Adjusting thickness of a film with (100) faces to reach a target electron affinity in BaIF (P4/nmm)

At which thickness of a film with (100) faces does the electron affinity of BaIF (P4/nmm) reach 2.159 eV, within 0.040 eV? Calculations with BLYP in VASP 6.6.1 answer the question. All structures used here had previously been relaxed with PBEsol. Calculations are available only at 4.6, 6.9, 9.2 and 11.5 Å.

Starting at 9.2 Å, the result is 1.330 eV. That is too low. To find out which way the value moves, a second run is made at 11.5 Å, and it gives 1.323 eV.

The direction was wrong, so the search turns around to 6.9 Å. It gives 1.435 eV. The value came closer but not close enough, so the search continues further, at 4.6 Å. It gives 2.161 eV. That is close enough to the target of 2.159 eV, and the search stops here.